## Setting pressure to reach a chosen lattice parameter a in HfPdSi (Pnma)

The aim is to find the pressure at which HfPdSi (Pnma) attains a lattice parameter a of 6.54 Å (tolerance 0.01 Å). Calculations with PBE in the unnamed plane-wave code are used to answer this. Only the settings 0, 5, 10 and 15 GPa are accessible to the calculations.

Starting at 15 GPa, the value obtained is 6.42 Å.

At this stage the result is too low. It is known that pressure usually shortens the lattice parameters. The search therefore moves to 10 GPa, where the value is 6.48 Å.

On a linear estimate from the last two runs, about 5.0 GPa is required. The run at 5 GPa, closest to this, gives 6.53 Å.

This meets the target within the tolerance. The search concludes after three runs.